## Determination of the biaxial strain in the (010) plane required for a given volume per atom of PtRuSiGe (P2_1)

We determine the biaxial strain in the (010) plane for which the volume per atom of PtRuSiGe (P2_1) comes to 13.753 Å³, within 0.010 Å³, by a sequence of calculations with MACE-MPA-0+D3(BJ) in MACE 0.3.16. At settings other than -2.25, -1.5, -0.75 and 0 %, no runs could be done.

A first run is made at 0 %. It gives 13.840 Å³.

The current result is too high, and stretching a crystal usually gives it more volume. This fixes the side on which the next setting is chosen. At -0.75 % the calculation gives 13.774 Å³.

Since the result moved toward the target without reaching it, the next run is made further on, at -2.25 %. It yields 13.693 Å³.

As the target is enclosed by the runs at -2.25 % and -0.75 %, the next setting is -1.5 %, between them. It gives 13.719 Å³.

The target of 13.753 Å³ falls between the results for -1.5 % and -0.75 %, two adjacent settings, and outside the tolerance of both. The result for -0.75 %, 13.774 Å³, is the closer. Connecting the two results by a straight line gives about -1.04 % as the point where the target is reached.